Volume per atom of ZnO (wurtzite) as a function of share of Zn replaced by Mg

At what share of Zn replaced by Mg does the volume per atom of ZnO (wurtzite) come to 12.127 Å³, within 0.008 Å³? To answer this, we carried out MACE-MPA-0 calculations with MACE 0.3.16. The setting can take only the values 0, 16.7, 66.7, 83.3 and 100 %, and no other values were available for the calculations.

We started at 66.7 %, which gives 12.195 Å³. Because the value is too high and one run gives no direction, we made a second run at 16.7 %. This yields 12.361 Å³. The linear estimate based on the last two runs is about 87 %. At 83.3 %, the nearest setting available, the result is 12.151 Å³. Moving in the same direction, but further, to 100 %, gives 12.109 Å³. No available setting meets the tolerance. The results for 83.3 % and 100 %, which are neighbours, bracket the target of 12.127 Å³, and of the two, 100 % comes closest with 12.109 Å³. Linear interpolation puts the target at about 93 %.

Each run mentioned in the text appears in the table below, arranged in the order of calculation.

| share replaced (%) | volume per atom (Å³) |
|---|---|
| 66.7 | 12.195 |
| 16.7 | 12.361 |
| 83.3 | 12.151 |
| 100 | 12.109 |